Locating the pressure at which HfTaNbN3 (Imm2) reaches the wanted density

Goal: find the pressure at which the density of HfTaNbN3 (Imm2) reaches 12.67 g/cm³, within 0.03 g/cm³. We run PBEsol calculations in VASP 6.6.1. The setup allows runs at 0, 4, 8 and 16 GPa and at no other settings.

Starting point 8 GPa. Result: 12.98 g/cm³. The value so far is too high. Since pressure raises the density, the next run moves to 4 GPa, which gives 12.82 g/cm³.

From the last two runs a straight line gives roughly 0.2 GPa. We take 0 GPa as the nearest setting. Result: 12.66 g/cm³. This is within the tolerance, so the search stops here.